# Target band gap in crystals that contain phosphorus

Which of 13 crystals that contain phosphorus has a band gap of 1.9 eV, within 0.1 eV? We calculate the band gap for one candidate at a time with HSEsol in VASP. Before these calculations, all structures had been relaxed with PBEsol.

Each candidate's mean atomic mass is already known. It is listed below.

| candidate | mean atomic mass (u) |
|---|---|
| YP (rock salt) | 59.9 |
| LiCrPBr (P3m1) | 42.5 |
| Na3PSe2S2 (Fmm2) | 40.3 |
| In2AsP (Pmn2_1) | 83.9 |
| GaIn2AsP2 (Imm2) | 72.7 |
| Al3Ga2InAs3P3 (P1) | 54.4 |
| In4Sb3P (P-43m) | 106.9 |
| AlB2Sb2P (P3m1) | 53.8 |
| KZrPBr2 (P-6m2) | 64.2 |
| AlIn4Sb2P3 (Cm) | 82.3 |
| Li3PO4 (Pmn2_1) | 14.5 |
| Al12BiSb2As3P6 (P1) | 49.5 |
| Al2GaAs2P (P3m1) | 50.8 |

The choice follows a trend seen in earlier results for crystals that contain phosphorus. When the mean atomic mass is higher, the band gap is mostly smaller.

The first candidate is In4Sb3P. Its band gap comes out as 0.3 eV.

Too low. We pick a candidate with a lower mean atomic mass, AlIn4Sb2P3 (82.3 u). The result is 0.5 eV.

This falls short. The next candidate, GaIn2AsP2, has a lower mean atomic mass of 72.7 u. Its result is 1.3 eV.

Linear estimate: a mean atomic mass of about 65.5 u. Nearest remaining candidate: KZrPBr2 (64.2 u). Result: 0.8 eV.

The result for KZrPBr2 moved away from the target, against the rule of thumb. So mean atomic mass is not all that counts. The search goes on. To bring the value up, we move to Al2GaAs2P, whose mean atomic mass of 50.8 u is lower. Its result is 1.9 eV.

This is the one that was looked for. The search stops after five runs.